**Matching a wanted elastic constant C44 within a set of crystals of three elements**

The task is to find, among 12 crystals of three elements, one whose elastic constant C44 is 39.80 GPa, within 2.00 GPa. Candidates are calculated one after another with PBE in the unnamed code. We start from the volume per atom of each candidate, known from earlier calculations:

| candidate | structure | volume per atom (Å³) |
|---|---|---|
| SrZrO3 | cubic perovskite | 14.52 |
| Sn4SeS7 | R3m | 24.92 |
| CaAg4Bi2 | R-3m | 23.83 |
| In3Sb2As | I-4m2 | 34.14 |
| In3AsP2 | P3m1 | 27.48 |
| HfPbO3 | P4/mbm | 14.28 |
| Ga7Sb3P4 | R3 | 24.33 |
| In2CdSe4 | I-4 | 30.38 |
| FeHgPt2 | P4/mmm | 16.10 |
| Li2MgBi | P4/mmm | 21.28 |
| Hf2CN | P4/mmm | 12.17 |
| Al5As2P3 | R3m | 21.89 |

The choice is guided by earlier results for crystals of three elements, where a larger volume per atom mostly went along with a lower elastic constant C44. The first candidate is In3Sb2As, with an elastic constant C44 of 26.53 GPa. The result is below the target, which points to a crystal with a smaller volume per atom. For In3AsP2, with a volume per atom of 27.48 Å³, the value obtained is 25.05 GPa. The rule of thumb fails for In3AsP2, whose result moved away from the target. The volume per atom alone does not settle it, so we keep going. Because the result is too low, Sn4SeS7 is calculated next. Its volume per atom of 24.92 Å³ is smaller, and it yields 21.70 GPa. The result for Sn4SeS7 moved away from the target, against the rule of thumb, so the volume per atom is not all that counts. The search goes on. Because the result is too low, Al5As2P3 is calculated next. Its volume per atom of 21.89 Å³ is smaller, and it yields 38.76 GPa. The result is close enough to 39.80 GPa, so we have found the crystal we were after.